The task is to determine at which pressure the lattice parameter a of Cs2AgSbCl6 (Fm-3m) comes to 10.6444 Å within 0.0300 Å. Each run is a MACE-MPA-0 calculation in MACE. Runs are available only at 0, 2, 4 and 6 GPa, and no intermediate settings may be used.

Starting at 4 GPa, we find 10.4445 Å.

At this stage the value is too low. It is known that pressure usually shortens the lattice parameters, and so the setting 0 GPa should bring the value closer to the target. The run gives 10.9013 Å.

A straight line through the last two runs reaches the target at about 2.2 GPa. The nearest available setting is 2 GPa, and it gives 10.6396 Å.

This falls within the tolerance, and with it the search ends after three runs in all.